We searched 15 crystals of space group Immm that contain oxygen for a Debye temperature of 773 K within 20 K, running MACE-MPA-0 in MACE 0.3.16 on one candidate at a time. The mean atomic mass was already known for each candidate and is listed below.

```
candidate,mean atomic mass (u)
Si2GeSnO8,31.3
Sr3Cd2O5,56.8
Mg4ZnO5,24.3
Ce2HfO6,61.6
Ti2GeSnO8,34.6
Ca2Mg2CdO5,32.1
Ti2TaNbO8,41.5
Ir3SnO8,68.6
TiSi2GeO8,25.4
Ca4CdO5,35.3
HfSi2GeO8,36.3
Sr2CuS2O,53.2
Nb3RuO8,42.3
La3Si2N3O4,48.2
Lu2TaNbO8,62.6
```

For crystals of space group Immm that contain oxygen, a higher mean atomic mass had mostly come with a lower Debye temperature in earlier results, so the search followed that trend.

The search began with TiSi2GeO8, at 930 K. To bring the value down, we picked HfSi2GeO8, with a higher mean atomic mass of 36.3 u, and obtained 735 K. Following a straight line through the last two points to a mean atomic mass of about 34.2 u, we chose Ti2GeSnO8 (34.6 u). The result was 648 K. The result for Ti2GeSnO8 moved away from the target, against the rule of thumb, so the mean atomic mass was not all that counted. The search went on. Since the result was too low, we chose Si2GeSnO8, with a lower mean atomic mass of 31.3 u. It gave 786 K. That matched the target of 773 K, so the search stopped after four runs.